Calculations with SevenNet-0, performed in SevenNet 0.13.0, are used to determine the pressure at which the density of AlGa3As2P2 (Cm) equals 4.261 g/cm³ to within 0.008 g/cm³. Within this study, a crystal can be evaluated at 0, 1, 2 and 3 GPa only.

Starting at 0 GPa, one obtains 4.199 g/cm³.

The result up to this point is too low. Given that pressure raises the density, the setting 1 GPa is examined next. It gives 4.256 g/cm³.

This agrees with the target of 4.261 g/cm³ within the tolerance, and the search ends after two runs.